# Selection among crystals of space group R-3m by volume per atom

Candidates: 12 crystals of space group R-3m. The volume per atom of each is calculated in turn with r2SCAN in VASP until one reaches 21.792 Å³ within 0.600 Å³.

Each candidate's mean atomic mass is available in advance, as listed:

```
candidate   mean atomic mass (u)
ZnGeO2                      42.5
Ga2TeS                      74.8
CuBiCl4                     69.1
CdPb3Te2S2                 131.7
Li2Mn3GaO8                  26.9
Mg2SeS                      39.9
ScCuSe2                     66.6
HgCN2                       60.2
LiScF4                      21.3
BaCN2                       44.3
Ba2NF                       76.9
ScAlGeO                     40.1
```

The choice of candidate follows a trend seen in earlier results for crystals of space group R-3m. There, a higher mean atomic mass mostly comes with a larger volume per atom. First run: LiScF4, giving 11.001 Å³. The last value is too low. Moving to a higher mean atomic mass, the next candidate is Ga2TeS, with 74.8 u. It gives 21.442 Å³. This is the crystal sought, and the search ends.